Finding the biaxial strain in the (001) plane that gives SiO2 (rutile) the isotopically pure lattice thermal conductivity at 300 K we want

Our task is to find the biaxial strain in the (001) plane at which SiO2 (rutile) has an isotopically pure lattice thermal conductivity at 300 K of 64.9 W/(m K), within 3.0 W/(m K). We shall do this by running PBEsol calculations in Quantum ESPRESSO. You cannot pick any setting you like, though. A run can be carried out at -2, -1, 0, +1 and +2 % only.

Starting at 0 %, we obtain 80.2 W/(m K). The value is too high, but with only one run we do not yet know which direction to take. A second run at -1 % gives 94.0 W/(m K).

Fitting a straight line to the last two runs puts the target at about +1.1 %. Running at the nearest available setting, +1 %, we obtain 66.8 W/(m K). This lies within the tolerance, so the search is finished after three runs.